# Finding the pressure that gives Si7Ge (Amm2) the wanted mean nearest-neighbour distance

The target is a mean nearest-neighbour distance of 2.312 Å for Si7Ge (Amm2), within 0.002 Å, and the setting to be found is the pressure. All runs use LDA in CP2K. Runs are possible at 0, 1.5, 3, 4.5 and 6 GPa and at no other setting.

At 0 GPa, the first calculation gives 2.336 Å. The value so far is too high. Since pressure usually brings the atoms closer together, the next run moves to 3 GPa, which gives 2.313 Å. This meets the tolerance, and no further runs are needed.